To find the biaxial strain in the (001) plane at which the mean nearest-neighbour distance of Ta5NbSb2 (P-4m2) comes to 2.7168 Å, give or take 0.0020 Å, I did a series of r2SCAN runs in GPAW. The only settings available for runs are -2, -1, 0, +1 and +2 %.

First run: 0 %, result 2.7129 Å. The result so far is too low. Since stretching a crystal usually moves its atoms apart, I moved to +2 %, which gives 2.7232 Å. The linear estimate from the last two points is about +0.8 %. I ran the closest available setting, +1 %, and got 2.7180 Å. This meets the target of 2.7168 Å within the tolerance, and I stopped after three runs.